This study searches 15 crystals of space group C2/m for a formation energy of -2.08 eV/atom within 0.08 eV/atom. Each candidate is evaluated in turn with PBE as implemented in VASP 6.6.1. Known values of the mean atomic mass for all candidates are summarised as follows.

<table>
<tr><th>candidate</th><th>mean atomic mass (u)</th></tr>
<tr><td>Pb6Se5S</td><td>139.2</td></tr>
<tr><td>Zr2N2O</td><td>45.3</td></tr>
<tr><td>HfTi</td><td>113.2</td></tr>
<tr><td>Au3Pd</td><td>174.3</td></tr>
<tr><td>FePt3</td><td>160.3</td></tr>
<tr><td>Nb4C3N2</td><td>48.4</td></tr>
<tr><td>Al3Ni2Cu2</td><td>46.5</td></tr>
<tr><td>MnFe2CoNi2Pt2</td><td>91.6</td></tr>
<tr><td>Ca2HfRuO6</td><td>45.6</td></tr>
<tr><td>Al3Ag2</td><td>59.3</td></tr>
<tr><td>ZrWSi4</td><td>64.6</td></tr>
<tr><td>NbW2Si6</td><td>69.9</td></tr>
<tr><td>ZrTaNbN3</td><td>67.9</td></tr>
<tr><td>V2As2P</td><td>56.5</td></tr>
<tr><td>Sr2LaTaN4</td><td>68.9</td></tr>
</table>

In the case of crystals of space group C2/m, earlier work shows that a higher mean atomic mass is largely associated with a higher formation energy, and the search is steered accordingly.

ZrTaNbN3 is calculated first and gives -1.23 eV/atom. As this exceeds the target, a crystal with a lower mean atomic mass is chosen next: Zr2N2O, with 45.3 u, which gives -2.10 eV/atom. Agreement with -2.08 eV/atom is achieved within the tolerance, identifying this crystal as the one sought.